Target: a density of 8.459 g/cm³ (tolerance 0.004 g/cm³) for PbSe (rock salt), to be reached by adjusting the strain along [111] under uniaxial stress. Method PBEsol, code unnamed. Only the settings -3.6, -2.4, -1.2 and 0 % are available for runs.

The search begins at −2.4 %, which gives 8.427 g/cm³. Stretching a crystal usually lowers its density. With the value too low, −3.6 % is the next setting, and it yields 8.457 g/cm³. This matches the target within tolerance. Two runs in total.